## Search among crystals of four elements for a set bulk modulus

There are 10 crystals of four elements. We need one with a bulk modulus of 116.7 GPa within 5.0 GPa. Each candidate is run separately with MACE-MPA-0 in MACE. Earlier runs already give the volume per atom for all candidates. See the table.

```
candidate           volume per atom (Å³)
Pd3PtSi2Ge2 (Pm)                   15.66
Ba2YNbO6 (P4/mmm)                  15.88
ScBS2O (Cc)                        15.02
SrSc2ZrO6 (P2_1/c)                 15.17
NbV2CN2 (Pm)                       10.48
RuMoSiC (P3m1)                     11.92
FeBiSO2 (P4mm)                     16.79
InCoAgSe3 (Cm)                     25.70
BaSrPb2O6 (Fm-3m)                  16.12
Ba2NbFeO6 (Fm-3m)                  13.89
```

Guide for the choice: among crystals of four elements, a larger volume per atom has mostly come with a lower bulk modulus in earlier results.

Pd3PtSi2Ge2 is calculated first and gives 131.5 GPa. The result is above target. We move to a larger volume per atom and pick FeBiSO2 (16.79 Å³). Result: 113.6 GPa. This is the crystal in question, and the search is done.